Our target is a minimum direct gap of 2.4 eV, within 0.2 eV, among 12 crystals of space group Fm-3m. Candidates are calculated one at a time with SCAN in GPAW 26.7.0. All structures were taken from an earlier relaxation with r2SCAN.

The table below gives the mean atomic mass of each candidate, which is known beforehand.

```
candidate	mean atomic mass (u)
HfTiGe2O6	46.76
Cs2GeCl6	61.24
ScTaPb2O6	73.63
Mg2HfTiO6	37.10
Cs2TeBr6	96.98
Cs2GeF6	50.27
Na3InF6	29.78
Na2PtH6	27.46
Sr2ZrHfO6	54.09
Na3AlF6	20.99
Cs2TeCl6	67.35
Na3GaF6	25.27
```

For crystals of space group Fm-3m, earlier results indicate that the minimum direct gap is mostly smaller where the mean atomic mass is higher. We rely on this when choosing candidates.

The search starts with Sr2ZrHfO6, which gives 4.1 eV. Since the value is too high, the next candidate should have a higher mean atomic mass. We chose ScTaPb2O6, with 73.63 u, and found 2.9 eV. To bring the result down, we pick a crystal with a higher mean atomic mass, namely Cs2TeBr6 (96.98 u), and obtain 2.4 eV. That result lies within the tolerance, which makes this crystal the one sought. The search took three runs in total.